From a set of 10 crystals of three elements, a crystal with a longitudinal speed of sound of 3.7 km/s (tolerance 0.1 km/s) is sought. The calculations are carried out with PBE+D3(BJ) in CP2K, for one candidate at a time. Earlier calculations provide the volume per atom for every candidate, as given in the following table.

| candidate | structure | volume per atom (Å³) |
|---|---|---|
| MgCuSn | half-Heusler | 19.9 |
| KBiO2 | R-3m | 17.7 |
| In4SbP3 | I-42m | 27.9 |
| Al5As3P2 | R3m | 21.8 |
| Al4SbAs3 | Pmm2 | 24.3 |
| Cd4Te3Se | P-43m | 33.5 |
| Al4AsP3 | P-43m | 20.9 |
| ZnSnO3 | R32 | 11.8 |
| K2BaS2 | P-3m1 | 32.5 |
| ZnHgS2 | P6_3mc | 22.7 |

Earlier results for crystals of three elements show that those with a larger volume per atom mostly have a lower longitudinal speed of sound. This trend guides the choice of the next candidate.

The first candidate is Al4AsP3, whose longitudinal speed of sound comes out as 7.3 km/s.

With the value too high, K2BaS2 is chosen next for its larger volume per atom of 32.5 Å³. The calculation returns 4.0 km/s.

That is too high, so the next candidate has a larger volume per atom: Cd4Te3Se, at 33.5 Å³. It gives 3.2 km/s.

The search ends here without a match. Judging by the results obtained so far and by the rule that guided the search, the crystal sought should have a volume per atom between 32.5 Å³ and 33.5 Å³, yet none of the candidates not yet computed falls within that interval. The closest value found was that of K2BaS2, at 4.0 km/s.